## Setting the Fermi velocity of AlFe3 (Fm-3m) by varying the strain along [111] under uniaxial stress

We search for the strain along [111] under uniaxial stress that sets the Fermi velocity of AlFe3 (Fm-3m) to 2.284 ×10⁵ m/s within 0.009 ×10⁵ m/s. Each run uses PBEsol in VASP 6.6.1. Calculations are available only at -3.6, -2.4, -1.2 and 0 %.

At 0 %, the first calculation yields 2.394 ×10⁵ m/s. The opening run, at an extreme setting, returns too high a value. This leaves settings on one side only. With −1.2 %, the result is 2.347 ×10⁵ m/s.

Fitting a straight line to the last two points gives roughly −2.8 %. The nearest setting we can use is −2.4 %. It returns 2.284 ×10⁵ m/s. This is within the tolerance, so no further run is needed.